# Finding the biaxial strain in the (100) plane that gives Ca3Cu2Cl2O4 (I4/mmm) a chosen in-plane stress

The aim here is to find the biaxial strain in the (100) plane that gives Ca3Cu2Cl2O4 (I4/mmm) an in-plane stress of −1.973 GPa, within 0.300 GPa. All runs use PET-OMat-S, in UPET. Values can be obtained at -2, -1, +1 and +2 %, but not in between.

The search starts at −2 %. This gives −2.451 GPa. So far the value is too low. It is known that more stretching needs more tensile stress. The search therefore moves to −1 %, which gives −1.150 GPa. No setting meets the target of −1.973 GPa. It lies between the results for −2 % and −1 %, which are neighbours. Both miss the tolerance. The nearest result is −2.451 GPa, from −2 %. Linear interpolation puts the target at about −1.6 %.